Calculations with r2SCAN in GPAW are used to find the pressure that gives CsInO2 (P6_3/mmc) a minimum direct gap of 3.40 eV, with a tolerance of 0.03 eV. Structural relaxation had been carried out beforehand with PBEsol. Runs are available at 0, 4, 8 and 16 GPa and at no intermediate or further settings.

The run at 0 GPa is the first and gives 2.76 eV.

The first run used a setting at one end of the available range, and the result was too low. Only settings on one side are therefore left, and 4 GPa was run next. It gave 2.95 eV.

A straight line through the last two runs reaches the target at about 13.5 GPa. The nearest available setting is 16 GPa, which gives 3.40 eV.

Since this is close enough to 3.40 eV, the search is complete.